Selecting from crystals of space group R-3 that contain oxygen by band gap

Which of 12 crystals of space group R-3 that contain oxygen has a band gap of 4.372 eV, within 0.200 eV? To answer this, we calculate the band gap with HSEsol in VASP, one candidate at a time. These calculations start from structures that had been relaxed with PBE, not with the method used for the values themselves. We start from the mean atomic mass, which is known for all candidates. It is listed here:

| candidate | mean atomic mass (u) |
|---|---|
| Ti8O13 | 28 |
| CdTiO3 | 42 |
| Zr8O13 | 45 |
| MgTiO3 | 24 |
| CdSnO3 | 56 |
| La2WO6 | 62 |
| LaIrPb2O6 | 84 |
| LuScB2O6 | 34 |
| CaTiO3 | 27 |
| LaScB2O6 | 30 |
| YScB2O6 | 25 |
| La2GaInO6 | 56 |

For crystals of space group R-3 that contain oxygen, a higher mean atomic mass has mostly gone together with a smaller band gap in earlier results. We use this to decide which candidate to try.

The first candidate is MgTiO3, with a band gap of 5.165 eV. Too high. LaScB2O6, with a higher mean atomic mass of 30 u, comes next. It yields 6.686 eV. The rule of thumb does not hold for LaScB2O6, whose result lies further from the target. Clearly more than the mean atomic mass counts here, and we continue. To bring the value down, CdTiO3 is next, as its mean atomic mass is higher (42 u). The result is 4.449 eV. This crystal therefore meets the target, and the search stops after three runs.